We search 12 crystals of four elements for one with a minimum direct gap of 2.8 eV within 0.2 eV, calculating the minimum direct gap with HSE06 in VASP 6.6.1 for one candidate at a time. The calculations start from structures relaxed with r2SCAN.

Each candidate's mean atomic mass, known in advance, appears in the table below.

```
candidate   structure  mean atomic mass (u)
YSc4AlN6           Cm                 31.65
LuYAl2O6         Imm2                 41.38
AlInAsP          P3m1                 61.92
MgSc4ZnSe8      F-43m                 64.38
CdPbTeSe          R3m                131.55
BaYSe2F        P4/mmm                 80.64
Mg2Al3GaO8       R-3m                 23.38
YSc2AlO6          R32                 30.18
Ca3HfTiO7        I4mm                 38.22
GaHgSbTe          R3m                129.92
MgZn2PbTe4      P-4m2                109.08
HfTi2SiO8        C2/m                 35.86
```

The choice follows a trend from earlier results for crystals of four elements: those with a higher mean atomic mass mostly show a smaller minimum direct gap.

1. Starting with MgZn2PbTe4, we find a minimum direct gap of 2.0 eV.
2. Being below the target, this points to a crystal with a lower mean atomic mass, and BaYSe2F, at 80.64 u, yields 2.7 eV.

This crystal is the one sought, and the search ends.